Reaching a set volume per atom in TaVSe5 (I4mm) by changing the pressure

The question is at which pressure the volume per atom of TaVSe5 (I4mm) reaches 34.83 Å³, within 0.50 Å³. We answer it with PET-OMat-S calculations in UPET. The settings we can actually compute are 0, 1, 2 and 4 GPa, and no others.

At 0 GPa the result is 38.02 Å³.

The value so far is too high. Since pressure lowers the volume per atom, the next setting to try is 1 GPa, and it gives 37.00 Å³.

Drawing a line through the last two points puts the target near 3.1 GPa. We take 4 GPa, the closest option, and get 33.71 Å³.

Since 1 GPa and 4 GPa bracket the target, the next run is at 2 GPa, between them: 36.03 Å³.

2 GPa and 4 GPa are neighbouring settings, and the target of 34.83 Å³ lies between their results. Neither result is within the tolerance, though. The closer one is 4 GPa, at 33.71 Å³. A straight line between the two results reaches 34.83 Å³ at about 3.0 GPa.